## Screening crystals of space group P3m1 for a target volume per atom

Which crystal should we pick? The candidates are 10 crystals of space group P3m1. The goal is a volume per atom of 21.1 Å³, within 0.4 Å³. We compute the volume per atom of each candidate separately, with PBE+D3(BJ) in GPAW.

Below is the known mean atomic mass of each candidate.

\begin{tabular}{lr}
\hline
candidate & mean atomic mass (u) \\
\hline
ZrVSe2S2 & 60.7 \\
Ga2Tl2TeSe3 & 114.1 \\
HfSn3Se6S2 & 89.4 \\
PtReSe2S2 & 100.6 \\
ZrPt2SeS5 & 80.1 \\
SnAsBr & 91.2 \\
Hf2MoSnS8 & 69.0 \\
TiMoTeSe3 & 84.7 \\
TaSnTe4 & 135.0 \\
Nb3VTe4Se4 & 96.3 \\
\hline
\end{tabular}

For crystals of space group P3m1, past results show a trend. When the mean atomic mass is higher, the volume per atom is mostly larger as well. We let this guide the search.

Candidate one is ZrVSe2S2, with a result of 20.3 Å³. Since the value is too low, a crystal with a higher mean atomic mass is chosen next. This is Hf2MoSnS8, with 69.0 u, and it gives 20.6 Å³. A linear estimate gives a mean atomic mass of about 82.8 u. We choose TiMoTeSe3, whose mean atomic mass of 84.7 u is the closest remaining. The calculation gives 21.2 Å³. This is close enough. TiMoTeSe3, with 21.2 Å³, meets the target. We needed three runs.